This search looks for the biaxial strain in the (001) plane at which the volume per atom of Al2NiCu (P4/mmm) equals 12.42 Å³ within 0.01 Å³. Each run is a MACE-MPA-0 calculation in MACE. In this workflow I am limited to the settings -2, -1, 0, +1 and +2 %.

I start at 0 %, which gives 12.49 Å³. So far the result has been too high. Stretching a crystal usually gives it more volume, which is why I chose -1 % for the next run. The result was 12.45 Å³. A straight line through the last two runs reaches the target at about -1.7 %. The nearest available setting is -2 %, which gives 12.42 Å³. This result is close enough to the target of 12.42 Å³, and I end the search after three runs.